Step by step: choosing the strain along [100] under uniaxial stress for a wanted transverse strain in TiVSi4 (P2/c)

In this example, the question is at which strain along [100] under uniaxial stress the transverse strain of TiVSi4 (P2/c) reaches 0.29 %, within 0.05 %. To answer it, we run calculations with LDA in GPAW 26.7.0. You cannot pick any value you like here. Runs are possible at -2, -1, +1 and +2 %, and at no other settings.

To begin, a run at -2 % yields 0.53 %. So far the value is too high. Since a crystal that is stretched in one direction usually shrinks across it, the next setting should lie on the side this points to, so we try +1 %. It gives -0.26 %.

From the last two runs, a linear estimate puts the target at roughly -1.1 %. We take -1 %, the nearest available setting, and obtain 0.27 %. Since this lies within the tolerance, no further runs are needed.